A target static permittivity of 10.51, with a tolerance of 0.06, is set for KLuS2 (R-3m). The required biaxial strain in the (10-10) plane is located by calculations with r2SCAN in the unnamed plane-wave code. Only the settings -3, -1.5, 0, +1.5 and +3 % are available for runs.

A first run is made at 0 % and gives 10.91. The value exceeds the target. Since the direction is not known from a single run, a second run is made at -3 %, giving 10.49. This lies within the tolerance of the target, and the search is stopped here. An interpolation between the runs gives about -2.86 % for exactly 10.51.